Using Quantum ESPRESSO 7.5 and PBEsol, we sought the share of Cl replaced by F at which the mean nearest-neighbour distance of KCl (rock salt) comes to 2.821 Å, with a tolerance of 0.020 Å. The calculations are limited to 0, 25, 50, 75 and 100 %.

First result: 3.035 Å, at 25 %. The value is too high. With only one point, the direction is unclear, so we try 50 %, which gives 2.940 Å. From a straight line through the last two runs, the estimate is 81 %. The run at 75 %, nearest to it, gives 2.816 Å. The target, 2.821 Å, is met within tolerance, and the search ends.